Locating a crystal with a set density among crystals that contain tantalum

Which of 13 crystals that contain tantalum has a density of 10.9 g/cm³, within 0.3 g/cm³? The density is calculated with MACE-MPA-0 in MACE, one candidate at a time.

Each candidate is listed with its known mean atomic mass:

```
candidate           mean atomic mass (u)
Ta4CBr (P4mm)                     135.95
TiTaCo (P3m1)                      95.92
Ta2B (CdI2 type)                  124.24
TiTaTe2Se2 (Pm)                   106.99
Ba2TaFeO6 (P4/mmm)                 60.74
Ta3Nb2P5 (Cm)                      88.35
TaNbV2O8 (C2/m)                    41.98
Ta3Nb4C7 (C2/m)                    71.33
TiTaRu2 (P4/mmm)                  107.74
TaVO4 (P2_1/c)                     49.31
ScTaO4 (P-4m2)                     48.32
TaAlN2 (P-3m1)                     58.99
TaMoN2 (P4/mmm)                    76.23
```

For crystals that contain tantalum, earlier results link a higher mean atomic mass to a higher density in most cases. The choice follows this rule.

The first candidate is Ba2TaFeO6, with a density of 7.2 g/cm³.

The value falls short of the target, so the next candidate has a higher mean atomic mass. TiTaRu2, at 107.74 u, gives 11.8 g/cm³.

The last two results, joined by a straight line, suggest a mean atomic mass of about 98.54 u. The nearest candidate still available is TiTaCo at 95.92 u. It gives 10.8 g/cm³.

This meets the target within the tolerance, so the search ends here with this crystal.